At which biaxial strain in the (0001) plane does Hf2Se3S (P3m1) have a band gap of 0.46 eV, to within 0.03 eV? We address this with PBE+D3(BJ) calculations in VASP. The set of possible settings was limited to -2, 0, +1 and +2 %.

The starting point is −2 %. It gives 0.00 eV. Since the first setting lies at one end of the range, a result that is too low leaves only one side open. The search moves to +1 %. This run gives 0.45 eV. This is close enough to the target value of 0.46 eV. The search therefore ends.